# Searching crystals that contain oxygen for a wanted maximum zone-centre phonon frequency without LO shift

Calculations with SevenNet-0+D3(BJ) in SevenNet, one candidate at a time, should find which of 11 crystals that contain oxygen has a maximum zone-centre phonon frequency without LO shift of 855.8 cm⁻¹ within 10.0 cm⁻¹.

We know the mean nearest-neighbour distance of each candidate from earlier calculations, and the table shows these values.

```
candidate           mean nearest-neighbour distance (Å)
LaScAl2O6 (I-42m)                                  1.98
Al3InO6 (R3)                                       1.90
HfSiO4 (I4_1/a)                                    1.74
ScIn3O6 (P-3m1)                                    2.13
SrTiAl2O6 (R32)                                    1.90
LiSn2BiO6 (P4/mmm)                                 2.18
Y2GaInO6 (P-6m2)                                   2.07
ZnCd2O3 (Imm2)                                     2.07
ScGaO3 (C2/m)                                      1.90
MgSn5O6 (P4mm)                                     2.18
YAlO3 (I4/mcm)                                     1.97
```

To choose among the candidates, the search uses what earlier results show for crystals that contain oxygen, namely that a larger mean nearest-neighbour distance mostly comes with a lower maximum zone-centre phonon frequency without LO shift.

1. We begin with ScIn3O6 and obtain 602.0 cm⁻¹.
2. The result lies below the target. We therefore turn to Al3InO6, whose mean nearest-neighbour distance of 1.90 Å is smaller, and obtain 698.5 cm⁻¹.
3. This is too low, so the next candidate has a smaller mean nearest-neighbour distance: HfSiO4, with 1.74 Å. It gives 850.9 cm⁻¹.

The crystal thus fulfils the condition, and the search ends after three runs.